Target: a formation energy of -1.22 eV/atom, within 0.10 eV/atom. Candidates: 14 crystals that contain calcium. Method: PBE in VASP, one calculation at a time. We start from known values. Earlier calculations give the following volume per atom for the candidates:

| candidate | structure | volume per atom (Å³) |
|---|---|---|
| CaGa3Co10C | Fmm2 | 12.7 |
| CaAlCdSi2 | P3m1 | 22.7 |
| CaCu5 | F-43m | 14.9 |
| CaZnRh4O8 | F-43m | 12.1 |
| CaCo2B2 | Fddd | 12.2 |
| Ca2TiSnO6 | P4/mmm | 12.6 |
| SrCaRe2Bi4 | P4mm | 27.2 |
| CaMnS3 | I4/m | 18.9 |
| SrCa3Mg8 | P3m1 | 29.0 |
| CaTiPN | R3m | 15.1 |
| CaPbF4 | P4/mmm | 15.9 |
| CaZr2SnS6 | P4/mmm | 24.7 |
| K2Ba3Ca3 | R3m | 56.4 |
| CaZrO3 | Pnma | 13.2 |

Among crystals that contain calcium, earlier results link the two properties. When the volume per atom is larger, the formation energy is mostly higher. The choice follows this. The first candidate is CaCo2B2. Its formation energy comes out at -0.36 eV/atom. The last result is too high. So a crystal with a smaller volume per atom is next: CaZnRh4O8, with 12.1 Å³. It gives -1.17 eV/atom. This is the crystal that was sought.